The question is at which biaxial strain in the (001) plane the mean nearest-neighbour distance of SiGe (zinc blende) reaches 2.417 Å, to within 0.001 Å. Calculations with UPET 0.3.1 at the PET-OMat-S level are used to answer it. Calculations are, however, available only at -2.4, -1.6, -0.8 and 0 %, so the answer must be drawn from these settings alone.

Starting at 0 %, one obtains 2.425 Å.

-1.6 % is the setting taken next. The reasoning is straightforward: the value is at present too high, and stretching a crystal usually moves its atoms apart. At -1.6 % the calculation gives 2.408 Å.

Taking the last two results to lie on a straight line gives an estimate of about -0.75 %, and the run is made at the nearest available setting, -0.8 %. It gives 2.416 Å.

The target of 2.417 Å is thereby met to within the tolerance, and the search stops here.